What pressure gives MgCu2F12 (P-4m2) the wanted lattice parameter a

I want the pressure at which MgCu2F12 (P-4m2) has a lattice parameter a of 5.565 Å, to within 0.004 Å. The runs are PBEsol+D3(BJ) calculations in SIESTA. I can only run the calculations at 0, 0.5, 1 and 2 GPa.

The first setting I try is 0 GPa. Result: 5.587 Å. The value so far is too high. Since pressure usually shortens the lattice parameters, I moved to 0.5 GPa, which gives 5.566 Å. Close enough to 5.565 Å. I stop the search after two runs.